## A target shear modulus among crystals that contain cadmium

This search runs through 15 crystals that contain cadmium, one calculation at a time, until one has a shear modulus of 28.3 GPa, within 1.0 GPa. All calculations use PET-OMat-S in UPET. Previous calculations have established the mean nearest-neighbour distance of every candidate. These values are collected in the following table.

| candidate | structure | mean nearest-neighbour distance (Å) |
|---|---|---|
| Rb2CdSnI6 | P4/m | 3.21 |
| CdAu | CsCl type | 2.94 |
| Mg2Zn5CdS8 | R3m | 2.38 |
| CdHg4S5 | I-4m2 | 2.59 |
| Mg2Zn2Cd4Te5Se3 | Pm | 2.66 |
| Be4CdTeS4 | R3m | 2.19 |
| Mg2CdBi2 | P-3m1 | 3.05 |
| CdPb5S6 | C2/m | 2.86 |
| MgCd4Se5 | R3m | 2.66 |
| Zr2InCdNi | Cmmm | 2.69 |
| MgZr2In2CdNi4 | Amm2 | 2.62 |
| MgCd5Te5Se | Cm | 2.77 |
| LaCd | CsCl type | 3.41 |
| Mg6CdTe4Se3 | R3m | 2.70 |
| CdHgSeS | I-4m2 | 2.62 |

For crystals that contain cadmium, earlier results suggest a useful rule: where the mean nearest-neighbour distance is larger, the shear modulus is mostly lower. This helps decide which candidate to try.

We start with MgCd4Se5. Its shear modulus is 15.4 GPa.

This is too low, so the next candidate should have a smaller mean nearest-neighbour distance: Mg2Zn5CdS8, with 2.38 Å. It gives 26.2 GPa.

A straight line through the last two results puts the target at a mean nearest-neighbour distance of about 2.33 Å. Of the candidates left, Be4CdTeS4 comes nearest (2.19 Å), and it gives 28.9 GPa.

The value now falls within the accepted range around the target, so this is the crystal the search was after.